### Search for a specified density in crystals of space group P6/mmm

This section identifies which of 8 crystals of space group P6/mmm reaches a density of 13.7 g/cm³ to within 0.3 g/cm³. Each candidate is calculated in turn with PBE+D3(BJ) in the unnamed code. The candidates and their known mean atomic mass are as follows.

<table>
<tr><th>candidate</th><th>mean atomic mass (u)</th></tr>
<tr><td>KC2</td><td>21.0</td></tr>
<tr><td>TiB2</td><td>23.2</td></tr>
<tr><td>ZrB2</td><td>37.6</td></tr>
<tr><td>HfB2</td><td>66.7</td></tr>
<tr><td>TiC8</td><td>16.0</td></tr>
<tr><td>PF2</td><td>23.0</td></tr>
<tr><td>Hf</td><td>178.5</td></tr>
<tr><td>LiSe6</td><td>68.7</td></tr>
</table>

The choice of candidates follows a trend from earlier results for crystals of space group P6/mmm: a higher mean atomic mass mostly comes with a higher density.

The first candidate is ZrB2, with a calculated density of 6.2 g/cm³.

This is below the target, so a crystal with a higher mean atomic mass is next: LiSe6, with 68.7 u. It gives 4.7 g/cm³.

Contrary to the rule of thumb, LiSe6 moved the result away from the target. The mean atomic mass thus does not determine the outcome alone, and the search goes on. Being below the target, the result calls for a higher mean atomic mass. The next candidate, Hf at 178.5 u, gives 13.7 g/cm³.

The search is thus complete after three runs, with this crystal as the result.